Goal: a volume per atom of 27.2 Å³ (tolerance 0.2 Å³) for LaPb3 (Cu3Au type), by adjusting the share of Pb replaced by Sn. Method: PET-OMAD-S in UPET 0.3.1. The available settings are limited to 0, 33.3, 66.7 and 100 %, and I have no runs at any other value.

At 33.3 %, the first result was 28.6 Å³.

With the value too high and only one run done, I chose 100 % as a probe. It gave 26.6 Å³.

A straight line through the last two runs reaches the target at about 80 %. The nearest available setting is 66.7 %, which gave 27.6 Å³.

I found no setting that gives 27.2 Å³ within the tolerance. The settings 66.7 % and 100 % are adjacent, and their results lie on either side of the target without reaching it. Of the two, 66.7 % comes closest with 27.6 Å³. Interpolating linearly, the target would be reached at about 80 %.

The following table gives each run I performed, in the order in which it was done.

| share replaced (%) | volume per atom (Å³) |
|---|---|
| 33.3 | 28.6 |
| 100 | 26.6 |
| 66.7 | 27.6 |